**Screening crystals of space group I-4 for a target maximum zone-centre phonon frequency without LO shift**

I search 12 crystals of space group I-4 for a maximum zone-centre phonon frequency without LO shift of 802 cm⁻¹, within 20 cm⁻¹, calculating each candidate in turn with MACE-MPA-0 in MACE. Earlier calculations provide the bulk modulus for all candidates, as follows.

```
candidate   bulk modulus (GPa)
MgZnGe2Sb4                  44
MgZnSn2Sb4                  43
BeAg2PbSe4                  48
MgZnSi2Sb4                  47
ZrHfNbGeO8                 197
Ga2CdO4                     71
ScTaSi2O8                  213
MgZnPb2Sb4                  41
Li2ZnSnS4                   38
AlGa4Sb5                    50
AlGa4P5                     83
ScAl2InN4                  156
```

For crystals of space group I-4, earlier results link a higher bulk modulus to a higher maximum zone-centre phonon frequency without LO shift in most cases. I pick candidates with this in mind.

1. The first candidate is Li2ZnSnS4, with a maximum zone-centre phonon frequency without LO shift of 359 cm⁻¹.
2. The result is below the target. Next is ScAl2InN4, with a higher bulk modulus of 156 GPa, which gives 659 cm⁻¹.
3. Drawing a straight line through the last two points, I expect the target near a bulk modulus of 212 GPa. I take ScTaSi2O8, at 213 GPa the nearest one left, and get 843 cm⁻¹.
4. A linear estimate from the last two results gives a bulk modulus of roughly 200 GPa. The closest remaining candidate is ZrHfNbGeO8 (197 GPa), which yields 667 cm⁻¹.

I did not find a suitable crystal. Based on the results and the guiding rule, the target of 802 cm⁻¹ calls for a bulk modulus between 197 GPa and 213 GPa, and the candidates not yet computed all lie outside that range. Over four runs, the closest result was for ScTaSi2O8, with 843 cm⁻¹.